Which of 10 crystals of three elements has a mean nearest-neighbour distance of 2.6658 Å, within 0.0400 Å? The mean nearest-neighbour distance is calculated with r2SCAN in VASP 6.6.1, one candidate at a time.

Below, each candidate is listed with its mean atomic mass, which is known beforehand.

```
candidate  structure  mean atomic mass (u)
La4Se3S        Pm-3m                103.08
BaCr3O4         Cmmm                 44.66
InBP2           P3m1                 46.89
MgFeO2        P4/mmm                 28.04
Zr3NbN4         Imma                 52.83
SrPb3S4        Pm-3m                104.68
TiWSi4          Cmmm                 57.34
Al2SbAs        P-3m1                 62.66
ZrTa3Si4          Pm                 93.30
SiGeSn          Imm2                 73.14
```

Among crystals of three elements, a higher mean atomic mass mostly goes with a larger mean nearest-neighbour distance, according to earlier results. We use this to choose the next candidate.

We begin with Al2SbAs. Its mean nearest-neighbour distance comes out as 2.7088 Å. To bring the value down, we pick a crystal whose mean atomic mass is lower: Zr3NbN4, at 52.83 u. The result is 2.2462 Å. A linear estimate based on the last two results points to a mean atomic mass of about 61.75 u. We take TiWSi4, whose mean atomic mass of 57.34 u is closest among those left, and get 2.6187 Å. To summarize the outcome: the wanted crystal should have a mean atomic mass between 57.34 u and 62.66 u, judging by the results and by the rule used throughout. None of the untried candidates lies there, so the search stops without a match. For reference, the closest value is 2.7088 Å, found for Al2SbAs.